# Reaching a set lattice parameter c in BiSbSe3 (Cm) by varying the pressure

Goal: find the pressure at which BiSbSe3 (Cm) has a lattice parameter c of 8.715 Å (±0.040 Å). All runs used PET-OMat-S+D3(BJ) in UPET. Runs are only available at 0, 1.5, 3, 4.5 and 6 GPa.

A first run at 0 GPa gives 9.344 Å.

Pressure usually shortens the lattice parameters. With the current value too high, that points to 1.5 GPa, and the run there gives 9.043 Å.

The last two runs, joined by a straight line, put the target near 3.1 GPa. The closest available, 3 GPa, gives 8.842 Å.

A linear estimate from the last two runs points to about 3.9 GPa, so I ran the nearest setting, 4.5 GPa: 8.713 Å.

That is within the tolerance, so the search stops here.